Among 11 crystals that contain cobalt, the one with a formation energy of -0.1466 eV/atom, within 0.0300 eV/atom, is sought. The formation energy is calculated with PBE in VASP for one candidate at a time.

Values of mean nearest-neighbour distance from earlier calculations are given for each candidate in the following table.

| candidate | mean nearest-neighbour distance (Å) |
|---|---|
| CoSi2 (fluorite) | 2.32 |
| BaCoSO (Cmcm) | 2.27 |
| AlCoNi (half-Heusler) | 2.38 |
| FeCoNiPb (F-43m) | 2.65 |
| CoAuSe4 (P2_1/c) | 2.45 |
| TaCo6Mo (P-6m2) | 2.48 |
| CoRu4 (R-3m) | 2.63 |
| CoPtSeS (P-6m2) | 2.50 |
| Cd3CoCu3Ag (P4mm) | 2.68 |
| Fe2CoNi2Pd2Pt (Pmmm) | 2.59 |
| MnCo2Pt (Pmm2) | 2.51 |

In earlier results for crystals that contain cobalt, the formation energy is mostly higher when the mean nearest-neighbour distance is larger. The selection of candidates is based on this. The calculation of MnCo2Pt is carried out first and gives -0.0468 eV/atom. A smaller mean nearest-neighbour distance is sought in the next candidate because the last result lies above the target. This leads to TaCo6Mo, with 2.48 Å, which gives -0.1474 eV/atom. This is within the tolerance around the target of -0.1466 eV/atom, so this crystal is the one sought. The search is ended after two runs.